To find which of 14 crystals that contain gallium reaches a band gap of 0.816 eV within 0.060 eV, we ran revPBE calculations in FLEUR MaX-R8.1, one candidate at a time. The crystal structures had been relaxed with PBE before these calculations.

Each candidate's mean atomic mass was available before the search:

```
candidate	structure	mean atomic mass (u)
AlGaSbAs	Pmm2	73
GaInP2	P-4m2	62
Ga2Ag	R-3m	82
ScGa2InN4	Pm	44
GaBSbN3	P3m1	41
HfGaAu	P-6m2	148
GaAlSb2	R3m	85
NbGaC2	P6_3mc	47
GaNiCuAu	F-43m	97
AlGa	P-3m1	48
TaGaC2	P6_3mc	69
CaGaGeH	P3m1	46
AlGa4N5	I-4m2	38
GaNiCuAg	F-43m	75
```

For crystals that contain gallium, earlier results indicated that the band gap is mostly smaller where the mean atomic mass is higher. The choice was guided by this. First calculated was TaGaC2, with a band gap of 0.624 eV. The value was below the target. We moved to a lower mean atomic mass and took GaInP2 (62 u), which gave 0.858 eV. This was the crystal we were looking for, so the search ended after two runs.